### Locating the share of S replaced by Se at which CaS (rock salt) attains a target lattice parameter a

The target is a lattice parameter a of 5.92 Å ± 0.01 Å for CaS (rock salt). The share of S replaced by Se is varied and each setting is evaluated with PBE in CP2K 2026.2. Calculations are available only at the following settings: 0, 25, 50, 75 and 100 %.

At 100 %, the initial calculation yields 5.98 Å. With the first result, obtained at the end of the range, exceeding the target, the remaining candidates all lie on one side. 50 % follows and yields 5.86 Å. A straight line through the last two runs reaches the target at about 75 %. The nearest available setting, 75 %, gives 5.92 Å. This agrees with the target within the tolerance. The search ends after three runs.

The following table gives each run described above, in the order in which it was made.

\begin{tabular}{lr}
\hline
share replaced (\%) & a (Å) \\
\hline
100 & 5.98 \\
50 & 5.86 \\
75 & 5.92 \\
\hline
\end{tabular}